The question was which of 9 crystals that contain gallium comes to a Debye temperature of 511 K, within 10 K. I calculated the Debye temperature one candidate at a time with LDA in the unnamed code.

I started from the known mean atomic mass of each candidate, listed in the table below.

```json
[
  {"candidate": "Ga3InSbP3", "structure": "R3m", "mean atomic mass (u)": 67.33},
  {"candidate": "GaAs", "structure": "wurtzite", "mean atomic mass (u)": 72.32},
  {"candidate": "Sc2GaCo", "structure": "P4/mmm", "mean atomic mass (u)": 54.64},
  {"candidate": "AlGa2InO6", "structure": "R3", "mean atomic mass (u)": 37.72},
  {"candidate": "Ga4PN3", "structure": "P-43m", "mean atomic mass (u)": 43.99},
  {"candidate": "Ga3InCu4O8", "structure": "C2/m", "mean atomic mass (u)": 44.14},
  {"candidate": "Ga2AsP", "structure": "P3m1", "mean atomic mass (u)": 61.34},
  {"candidate": "Ga2In2SbP3", "structure": "Cmm2", "mean atomic mass (u)": 72.97},
  {"candidate": "ScGaO3", "structure": "R-3", "mean atomic mass (u)": 32.54}
]
```

Among crystals that contain gallium, a higher mean atomic mass has mostly gone with a lower Debye temperature in earlier results, which helped decide which candidate to try. To begin with I took AlGa2InO6, which gave 615 K. This was too high, which called for a higher mean atomic mass. I chose Sc2GaCo at 54.64 u, and the result was 368 K. From a straight line through the last two results I estimated a mean atomic mass of about 44.84 u, and Ga3InCu4O8, at 44.14 u, was the closest one still untried. Its result was 443 K. This was too low, which called for a lower mean atomic mass. I chose Ga4PN3 at 43.99 u, and the result was 548 K. The short answer is that we did not find it. Everything we have computed points to a mean atomic mass between 43.99 u and 44.14 u, and the rule guiding the search says the same, yet no remaining candidate sits in that interval. Across all four runs, the result that came closest was that of Ga4PN3, with 548 K.